## Search over biaxial strain in the (100) plane for a prescribed band gap of K2PdCl4 (P4/mmm)

To identify the biaxial strain in the (100) plane giving a band gap of 1.763 eV (tolerance 0.006 eV) for K2PdCl4 (P4/mmm), we performed r2SCAN calculations in VASP at several settings. Runs are available at 0, +1.2, +2.4 and +3.6 % and at no other settings.

The initial setting of 0 % results in 1.679 eV.

Since the first run was made at an extreme setting and the value obtained was too low, the remaining settings all lie on one side. Of these, +2.4 % is the next, and it gives 1.744 eV.

From the last two runs, a linear estimate puts the target at approximately +3.1 %. At +3.6 %, the closest available setting, the value is 1.775 eV.

No available setting meets the tolerance. The target, 1.763 eV, lies between the results for the neighbouring settings +2.4 % and +3.6 %, of which +3.6 % comes closer, at 1.775 eV. Interpolating linearly between them places the target at approximately +3.1 %.